This entry finds the biaxial strain in the (100) plane at which the minimum direct gap of Mg2VGaP4 (I-4) reaches 1.24 eV, within 0.01 eV. Calculations with HSE06 in the unnamed code supply each value. A separate method, r2SCAN, supplies the relaxed crystal structures used here. Runs are possible at -1, 0, +1 and +2 % only.

A first run at 0 % returns 1.30 eV.

This is above the target. One run does not show which way to move, so a second run follows at −1 %. It gives 1.32 eV.

The value moved away from the target. A run on the other side, at +2 %, gives 1.17 eV.

A straight line through the last two runs reaches the target at about +0.6 %. The nearest available setting is +1 %, and it gives 1.24 eV.

This meets the target of 1.24 eV within the tolerance, so no further run follows.

The table that follows collects the runs described above in chronological order.

```
strain (%)  minimum direct gap (eV)
0                              1.30
−1                             1.32
2                              1.17
1                              1.24
```